Targeting a specified uniaxial stress in Co2NiSi6 (P-3m1) through control of strain along [0001] under uniaxial stress

The aim is to find the strain along [0001] under uniaxial stress at which the uniaxial stress of Co2NiSi6 (P-3m1) reaches -3.23 GPa, within 0.70 GPa. This is determined by a series of PBE calculations in VASP 6.6.1. Calculations are available only at the following settings: -2.4, -1.2, +1.2 and +2.4 %.

The first run, at +2.4 %, gives 6.73 GPa. So far the value is too high. It is known that more stretching needs more tensile stress. The search therefore moves to +1.2 %, and the result is 3.43 GPa. According to a linear estimate based on the last two runs, the target should be met at about -1.2 %. At -1.2 %, the nearest setting that can be used, the result is -3.12 GPa. This is within the tolerance around the target, and no further runs are needed. The search required three runs in total.